This search covers 10 crystals that contain lithium and targets a band gap of 1.6 eV within 0.2 eV. The band gap is calculated for each candidate in turn, with vdW-DF-cx in SIESTA 5.4.2. We start from the mean nearest-neighbour distance of the candidates, as found in earlier calculations.

| candidate | structure | mean nearest-neighbour distance (Å) |
|---|---|---|
| LiNbO2 | P6_3/mmc | 2.12 |
| LiAlSe2 | R3m | 2.38 |
| Li2InRh | F-43m | 2.73 |
| LiYAgP2 | Pmmm | 2.54 |
| NaLiH2 | P4/mmm | 2.26 |
| Li3Hg | Fm-3m | 2.79 |
| CaLi4MgSn2 | R-3m | 2.88 |
| LiTaS3 | R3c | 2.37 |
| Li2O | antifluorite | 2.04 |
| Li4ZrTiO6 | C2 | 2.02 |

In earlier results for crystals that contain lithium, candidates with a larger mean nearest-neighbour distance were mostly those with a smaller band gap. This informs which one we try next.

Starting with Li2InRh, we obtain a band gap of 0.0 eV.

The result is below the target. Next is LiTaS3, with a smaller mean nearest-neighbour distance of 2.37 Å, giving 0.8 eV.

Since the value falls short, we try LiNbO2, whose mean nearest-neighbour distance is smaller at 2.12 Å. It gives 1.7 eV.

This is the crystal we were after, which completes the search.